# Tuning the band gap of Sc2GaInO6 (R3) by strain along [0001] under uniaxial stress

We look for the strain along [0001] under uniaxial stress that brings the band gap of Sc2GaInO6 (R3) to 3.966 eV, to within 0.006 eV, with r2SCAN calculations run in VASP. Structures were relaxed beforehand with PBEsol. The available settings are -3, -2, -1 and 0 %, and no others.

At 0 %, the first result is 3.994 eV. Since the first run, at an extreme setting, came out too high, the search can only move in one direction. −2 % is next and yields 3.928 eV. The linear estimate from the last two runs is about −0.8 %, so the next run is at −1 %, the closest available setting: 3.967 eV. That meets the target 3.966 eV within the tolerance. Search complete after three runs.